It was to be determined which of 8 crystals of two elements has a band gap of 1.1 eV within 0.1 eV. Candidates were calculated one after the other using VASP 6.6.1 at the PBE0 level. Prior to these calculations, the structures were relaxed with PBEsol. The mean atomic mass was available for every candidate in advance and is tabulated below.

| candidate | structure | mean atomic mass (u) |
|---|---|---|
| Si5Ge3 | Pmm2 | 45 |
| Na2Te | antifluorite | 58 |
| MgS | zinc blende | 28 |
| HgS | zinc blende | 116 |
| BAs | zinc blende | 43 |
| SnC | wurtzite | 65 |
| As2O3 | Pccn | 40 |
| FeS2 | Pnnm | 40 |

Earlier results for crystals of two elements show that those with a higher mean atomic mass mostly have a smaller band gap. This is used to guide the choice of candidates.

SnC was calculated first, yielding a band gap of 2.6 eV.

A result above the target was obtained, so HgS was selected, having a higher mean atomic mass of 116 u. The calculation gave 1.1 eV.

The target of 1.1 eV is thus met within the tolerance, and the search is concluded after two runs.